For Ba2HfTiO6 (P4mm), the question is which biaxial strain in the (001) plane gives a band gap of 4.05 eV, within 0.01 eV. Calculations with HSE06, run in VASP, are used to answer it. Before these calculations, the structures had been relaxed with another method, PBEsol. The runs were limited to -3.6, -2.4, -1.2 and 0 %, and any answer has to be chosen from among these settings.

The first run, at 0 %, gives 3.97 eV. Run one used an extreme setting and fell short of the target. With only one direction left to try, −1.2 % came next and gave 4.05 eV. The value is within the tolerance, which completes the search after two runs.